# Searching among crystals of space group Amm2 for a target transverse speed of sound

Here the search runs over 8 crystals of space group Amm2, seeking a transverse speed of sound of 4.2 km/s within 0.1 km/s. We compute one candidate at a time, with MACE-MPA-0 in MACE 0.3.16. The mean atomic mass is already known for every candidate and is listed below.

```json
[
  {"candidate": "AlGa3SbAs3", "mean atomic mass (u)": 72.8},
  {"candidate": "Al4P3N", "mean atomic mass (u)": 26.9},
  {"candidate": "GaIn3SbAs3", "mean atomic mass (u)": 95.1},
  {"candidate": "Mg2Zn2TeS3", "mean atomic mass (u)": 50.4},
  {"candidate": "Sc3Zr3FeTe2", "mean atomic mass (u)": 80.0},
  {"candidate": "SrTi2SnO6", "mean atomic mass (u)": 39.8},
  {"candidate": "Mg2ZnCuO4", "mean atomic mass (u)": 30.2},
  {"candidate": "In2Au2SnSb", "mean atomic mass (u)": 144.0}
]
```

We choose with a rule drawn from earlier results for crystals of space group Amm2: a higher mean atomic mass mostly means a lower transverse speed of sound.

The search begins with Sc3Zr3FeTe2, which gives 2.4 km/s. The value is below the target, so we turn to a crystal with a lower mean atomic mass. For Al4P3N, at 26.9 u, the result is 4.2 km/s. This is the crystal we were looking for, and the search ends here.